At what biaxial strain in the (0001) plane does BaSrTi2O6 (R3m) arrive at a minimum direct gap of 2.06 eV, give or take 0.01 eV? The search below answers this with PBEsol calculations in the unnamed code. Runs are available at -2, -1, 0, +1 and +2 % and at no other settings.

The first run, at 0 %, gives 2.13 eV. That is too high, but a single run does not reveal which way to go, so a second run follows at −1 %. It gives 2.06 eV. This is within the tolerance of the target value, so no further runs are needed.